The target is a band gap of 5.788 eV, within 0.100 eV, among 13 crystals of four elements. We evaluate the candidates singly with r2SCAN in GPAW 26.7.0. A relaxation with PBEsol precedes these calculations and fixes the structures.

Each candidate comes with a known mean atomic mass, listed below.

| candidate | mean atomic mass (u) |
|---|---|
| SrAlGeH (P3m1) | 47 |
| MgAu2SnS4 (I-4) | 83 |
| Sc2TaNbO8 (Immm) | 41 |
| Fe5Co2PdPt2 (P4/mmm) | 89 |
| ZrVWC3 (P3m1) | 60 |
| CaMgC2O6 (R-3) | 18 |
| Ba2ZrTiO6 (Amm2) | 51 |
| LuGa2InO6 (R3) | 53 |
| TaCu3Se2S2 (Cmm2) | 74 |
| Sr2Au2SiGe (Pmm2) | 112 |
| HfCoNiSi2 (Cccm) | 70 |
| Na2TaNbO6 (P4/m) | 42 |
| Sc2AlInO6 (P-6m2) | 33 |

The choice follows a trend in earlier results for crystals of four elements: a higher mean atomic mass usually comes with a smaller band gap. Our first calculation, on HfCoNiSi2, returns 0.000 eV. The result falls short of the target. We therefore pick CaMgC2O6, whose mean atomic mass is lower at 18 u, and obtain 5.811 eV. The search ends with CaMgC2O6, at 5.811 eV, after two runs.